Electron affinity of Si2GeSn (P3m1) as a function of thickness of a hydrogen-capped film with (11-20) faces

We sought the thickness of a hydrogen-capped film with (11-20) faces at which the electron affinity of Si2GeSn (P3m1) reaches 3.519 eV within 0.040 eV, using PBE calculations in CP2K. Calculations are available only at the following settings: 4.1, 6.2, 8.2 and 10.3 Å.

An initial calculation at 8.2 Å yields 3.361 eV. As the result lies below the target and a single run does not indicate which way to proceed, we tried 6.2 Å, which gives 3.103 eV.

The previous change moved the value away from the target. A run on the opposite side, at 10.3 Å, yields 3.518 eV. At 10.3 Å, the result of 3.518 eV lies within the tolerance, and the search ends after three runs.